**Target elastic constant C33 among crystals that contain sodium**

Which of 12 crystals that contain sodium has an elastic constant C33 of 88.6 GPa, within 10.0 GPa? Candidates are calculated one at a time with SevenNet-0 in SevenNet.

The table below gives the formation energy of each candidate. All values come from earlier calculations.

```
candidate	structure	formation energy (eV/atom)
Na2TaNbO6	R-3	-2.56
BaNaNb2O6	P4/mmm	-2.63
Na5Pb2O6	P-31m	-1.18
Na5LiF6	P-3m1	-2.72
NaN3	R-3m	-0.18
NaCuHg	P-6m2	0.06
Na2Li2I2O	I4/mmm	-1.41
BaNaTa2O6	P4/mmm	-2.80
Na2Zn	I4/mcm	0.02
NaY3TeSeS3	P-6	-1.38
NaAuC2N2	R-3	-0.11
Ba3Na2Sr3	R3m	0.01
```

Among crystals that contain sodium, a higher formation energy mostly goes with a lower elastic constant C33. This is known from earlier results. We use it to choose the next candidate.

The search starts with Na2TaNbO6, which gives 222.9 GPa.

Too high a result calls for a higher formation energy. The candidate Na5Pb2O6, at -1.18 eV/atom, gives 141.5 GPa.

A linear estimate from the last two results places the target near a formation energy of -0.28 eV/atom. The closest remaining candidate is NaN3, at -0.18 eV/atom, which gives 102.1 GPa.

This result is too high, so the next candidate should have a higher formation energy. It is Ba3Na2Sr3, with a formation energy of 0.01 eV/atom, and gives 31.0 GPa.

A straight line through the last two results puts the target at a formation energy of about -0.14 eV/atom. Of the remaining candidates, NaAuC2N2 comes nearest, with -0.11 eV/atom. It gives 90.9 GPa.

The result agrees with the target of 88.6 GPa within the tolerance. This crystal is the one looked for.